This memo tracks a search: for CaSb2O6 (P-31m), what biaxial strain in the (0001) plane brings the mean nearest-neighbour distance to 2.0355 Å within 0.0020 Å? Each run uses rev-vdW-DF2 in VASP. We can run the calculations at -4.5, -3, -1.5 and 0 % and at no other settings.

Our first run is at 0 %. It comes out at 2.0577 Å.

So far the result is too high. We know that stretching a crystal usually moves its atoms apart, so that points to -3 % as the next setting. It gives 2.0357 Å. That result is within the tolerance, which wraps up the search after two runs.